For Si2GeSn3N8 (Pm), the strain along [001] under uniaxial stress was sought at which the uniaxial stress equalled -2.27 GPa to within 0.20 GPa. The runs used SevenNet-0 in SevenNet 0.13.0. The workflow allowed runs at -2, -1, +1 and +2 % and at no other settings.

A first calculation was made at -1 %. The result was -1.17 GPa. Because more stretching needs more tensile stress, a result that was too high indicated which side to search next. The workflow ran -2 % and obtained -2.30 GPa. The result lay close enough to the target of -2.27 GPa, so the search stopped here. Between the runs made, the value of exactly -2.27 GPa corresponded to about -1.97 %.